Selection among crystals of space group R3m by mean nearest-neighbour distance

This section describes a search among 11 crystals of space group R3m for one whose mean nearest-neighbour distance equals 2.9033 Å, within 0.0200 Å. Each candidate is calculated individually with SevenNet-0 in SevenNet 0.13.0.

The table below gives the known mean atomic mass of every candidate.

| candidate | mean atomic mass (u) |
|---|---|
| Si3Ge4Sn | 61.7 |
| Y2PdPtBi2 | 149.5 |
| Al2Ga5As6P | 63.1 |
| KNbO3 | 36.0 |
| LiAlSe2 | 48.0 |
| In2SbP | 95.6 |
| Zn4SnO5 | 46.0 |
| KAgHN | 40.5 |
| Sc2Al2SnC2 | 40.9 |
| Mg2TeS | 52.1 |
| CuSbSeO | 70.1 |

The selection of candidates is guided by earlier results for crystals of space group R3m, in which a higher mean atomic mass mostly goes with a larger mean nearest-neighbour distance.

The search begins with LiAlSe2. Its mean nearest-neighbour distance is calculated to be 2.3746 Å. This is too low, so a crystal with a higher mean atomic mass is chosen next: In2SbP, with a mean atomic mass of 95.6 u. It gives 2.6530 Å. The straight line through the two latest results reaches the target at a mean atomic mass near 138.4 u. Y2PdPtBi2, whose mean atomic mass of 149.5 u is the closest among those left, gives 2.9080 Å. This crystal is therefore the one sought, and the search ends after three runs.